The strain along [010] under uniaxial stress required for Al2InAs3 (C222) to have a uniaxial stress of 1.04 GPa, within a tolerance of 0.10 GPa, is found through a series of PBEsol calculations in GPAW. Runs can be carried out at -1.6, -0.8, +0.8 and +1.6 %, and at no other setting.

The opening run is made at −1.6 % and gives −0.96 GPa. The value obtained so far is too low. Since more stretching needs more tensile stress, the next run uses +0.8 %, which gives 0.51 GPa.

The last two runs, joined by a straight line, point to roughly +1.67 %. At +1.6 %, the closest setting that can be used, the result is 1.04 GPa. This is within the tolerance, and the search ends after three runs.